The question here is which pressure brings the lattice parameter c of Si2GeN4 (Pm) to 7.813 Å, with a tolerance of 0.010 Å. The runs were done with SevenNet-0 in SevenNet. We can run the calculations at 0, 5, 10 and 20 GPa, and at no other settings.

The first run, at 20 GPa, gives 7.616 Å.
The value so far is too low. Since pressure usually shortens the lattice parameters, the next run uses 5 GPa, which gives 7.755 Å.
A straight line through the last two runs reaches the target at about −1.3 GPa. The nearest available setting is 0 GPa, which gives 7.813 Å.
This meets the target of 7.813 Å within the tolerance, so no further runs are needed. In total the search took three runs.